Searching films that contain potassium for a desired ionisation energy

The question here is which of 8 films that contain potassium has an ionisation energy of 3.067 eV to within 0.100 eV. We calculate the ionisation energy candidate by candidate with PBEsol, using VASP 6.6.1. For reference, the table below lists the band gap of each candidate, taken from earlier calculations.

| candidate | crystal structure | film | band gap (eV) |
|---|---|---|---|
| KTiPBr(11-20) | R3m | 3.8 Å | 0.3 |
| KLaTiO4(100) | P4/nmm | 7.6 Å | 2.9 |
| K4NaCl5(010) | Immm | 12.3 Å | 4.9 |
| KInS2(11-20) | R-3m | 5.8 Å | 1.7 |
| KScO2(11-20) | R-3m | 8.0 Å | 2.5 |
| K4PdPt(11-20) | R-3m | 8.0 Å | 0.8 |
| K2Tl3I5(110) | – | 15 Å, K at the surface | 1.8 |
| KF(001) | – | 8 Å, K at the surface | 5.3 |

For films that contain potassium, earlier results indicate that the ionisation energy is mostly higher where the band gap is larger. We rely on this when choosing candidates. The first candidate is KInS2(11-20), with an ionisation energy of 4.579 eV. Since the value is too high, the next candidate should have a smaller band gap. We chose KTiPBr(11-20), with 0.3 eV, and found 3.109 eV. This is close enough to 3.067 eV to satisfy the tolerance, and we take this crystal as the result.